## Screening crystals of space group C2/m for a target minimum direct gap

This memo tracks a search over 11 crystals of space group C2/m. Target minimum direct gap: 1.06 eV, within 0.20 eV. Runs use GLLB-SC in GPAW, one crystal at a time. Geometry relaxation was done with a different method, r2SCAN, before these calculations. The table lists the known mean atomic mass of each candidate.

| candidate | mean atomic mass (u) |
|---|---|
| Ag2CO3 | 46.0 |
| Ge3SnTe4 | 105.9 |
| TaNbO5 | 50.6 |
| V2ZnO6 | 29.3 |
| Y2Ti2O7 | 35.0 |
| TiSi3O8 | 21.7 |
| YSc2N3 | 36.8 |
| NaSbS2 | 52.2 |
| Ge4Te2SeS | 82.1 |
| Cd2HgC3N6 | 45.5 |
| ZnH8Br2N4 | 19.3 |

Guide for the choice: among crystals of space group C2/m, a higher mean atomic mass has mostly come with a smaller minimum direct gap in earlier results.

1. We start with Ag2CO3. Result: 1.64 eV.
2. Too high. We choose TaNbO5, with a higher mean atomic mass of 50.6 u. It gives 4.05 eV.
3. The result for TaNbO5 moved away from the target, against the rule of thumb. The mean atomic mass does not decide alone. The search continues. Result above target. Next candidate Ge4Te2SeS, whose mean atomic mass of 82.1 u is higher. It gives 0.55 eV.
4. Too low, so we look for a lower mean atomic mass. NaSbS2 has 52.2 u. It gives 0.98 eV.

This is the crystal that was looked for. The search ends after four runs.